Volume per atom across crystals that contain tin and the search for a target value

Using PBEsol+D4 in VASP, the volume per atom of 10 crystals that contain tin is calculated one at a time until one comes to 12.1 Å³, within 0.4 Å³.

The mean atomic mass of each candidate is already known and is listed below.

```
candidate,structure,mean atomic mass (u)
SnO,P4/nmm,67
SnTe3,Fm-3m,125
CuSn3,I4/mmm,105
SnSe2,CdI2 type,92
AlSn,WC type,73
SnTe,rock salt,123
SnTe,CsCl type,123
Sr3SnO,Pm-3m,80
SnO2,rutile,50
Sn3Se,Cu3Au type,109
```

In earlier results for crystals that contain tin, the ones with a higher mean atomic mass were mostly also the ones with a larger volume per atom, and that guided the order of the search. The first calculation, for SnTe (CsCl type), gave 26.4 Å³. That is too high, so the next candidate has a lower mean atomic mass: SnO2, with 50 u. It gave 12.1 Å³. Since that is close enough to 12.1 Å³, this crystal is the one the search was meant to find, and the search ends after two runs.